Find the strain along [001] under uniaxial stress at which PbTiO3 (P4mm) has a transverse strain of −0.14 %, within 0.03 %. The runs use PBE+U in SIESTA 5.4.2. Runs are possible only at -1.5, -0.75, +0.75 and +1.5 %.

The first run, at −1.5 %, gives 0.29 %.

So far the result is too high, and a crystal that is stretched in one direction usually shrinks across it. This points to −0.75 %, which gives 0.13 %.

Drawing a straight line through the last two points puts the target near +0.52 %. We run the nearest setting, +0.75 %, and get −0.15 %.

This matches −0.14 % within the tolerance, which ends the search.

The complete sequence of runs is given in the table that follows.

```
strain (%)  transverse strain (%)
−1.5                         0.29
−0.75                        0.13
0.75                        −0.15
```